Target: a band gap of 2.837 eV, within 0.100 eV. Candidates: 10 crystals of 5 elements. Each is calculated in turn with PBE in VASP 6.6.1. The formation energy of each candidate is known from earlier calculations. The values are listed below.

\begin{tabular}{lrr}
\hline
candidate & structure & formation energy (eV/atom) \\
\hline
SrTiSnPbO6 & P4\_2/mmc & -2.25 \\
Ni3Pd2Pt2IrSi4 & Pm & -0.58 \\
Bi3SbPClO4 & Cm & -0.94 \\
Pd2Pt2Te2SeS & P3m1 & -0.19 \\
Sc2AlGa3In2O12 & R3 & -2.29 \\
Li4Hf2WMoO12 & C2 & -2.53 \\
CoNi2PdSi2Ge2 & Pm & -0.40 \\
NaLiTiCu2Se4 & P-42m & -0.88 \\
ZrHfAlAsTe2 & P-4m2 & -0.77 \\
CsRbHf2Cu2N4 & I-42m & -0.57 \\
\hline
\end{tabular}

For crystals of 5 elements, earlier results link the formation energy to the band gap. A higher formation energy mostly means a smaller band gap. Candidates are chosen accordingly. First, SrTiSnPbO6 is tried. Its band gap is 2.474 eV. The value lies below the target. So the next candidate should have a lower formation energy. Li4Hf2WMoO12 is chosen, at -2.53 eV/atom. Its result is 2.790 eV. Its value meets the target of 2.837 eV within the tolerance. The search stops with this crystal.